The task is to find the biaxial strain in the (10-10) plane at which the mean nearest-neighbour distance of Si7Ge9 (P3m1) reaches 2.406 Å, within 0.001 Å. Calculations with Tersoff in LAMMPS answer it. The search is limited to 0, +0.5, +1 and +1.5 %. Runs cannot be made at any other setting.

The search starts at 0 %. The result is 2.393 Å. So far the result is too low. Since stretching a crystal usually moves its atoms apart, the search moves to +1 %. That run gives 2.402 Å.

The last two runs suggest, on a straight line, a setting of about +1.44 %. The nearest available one is +1.5 %. At +1.5 %, the value is 2.406 Å. This lies within the tolerance. The search took three runs.